Finding a target Young's modulus among crystals that contain nitrogen

This search looked among 15 crystals that contain nitrogen for one with a Young's modulus of 178.6 GPa, within 10.0 GPa. Candidates were calculated one after another using MACE-MPA-0 in MACE.

Before the search, the formation energy of each candidate was already known from earlier calculations:

| candidate | formation energy (eV/atom) |
|---|---|
| Y2ScInN4 (R-3m) | −1.2605 |
| YSc4N5 (R-3m) | −1.8828 |
| Al4InN5 (R-3m) | −0.8765 |
| Zr2Hf3N5 (R-3m) | −1.7979 |
| NbMnN (I-4m2) | −0.4929 |
| ZrNb2CrN4 (Cm) | −0.8834 |
| Al4P3N (Amm2) | −0.6700 |
| Hf2GeN4 (Pm) | −1.0238 |
| Si4GePbN8 (Pm) | −0.5182 |
| ZrHf5C2N4 (P-3m1) | −1.5500 |
| Al2GaB3P3N3 (P31m) | −0.5696 |
| Sc2AlN3 (P-3m1) | −1.6753 |
| Zr2HfW3N6 (P3) | −0.7810 |
| ZrNbCrN3 (Imm2) | −1.0106 |
| Hf3CN (R32) | −1.1564 |

Earlier results for crystals that contain nitrogen showed that those with a higher formation energy mostly had a lower Young's modulus. This guided the choice of candidates.

The first candidate was Y2ScInN4, with a Young's modulus of 262.0 GPa. To bring the value down, a higher formation energy was needed. Al4InN5, with a formation energy of −0.8765 eV/atom, came next and gave 372.3 GPa. Al4InN5 did not follow the rule of thumb, and its result lay further from the target. The formation energy was thus not all that counted, and the search went on. Since the value was too high, Si4GePbN8 was calculated next, as its formation energy of −0.5182 eV/atom was higher. The result was 175.7 GPa. This crystal satisfied the target within the tolerance, and no further candidates were checked.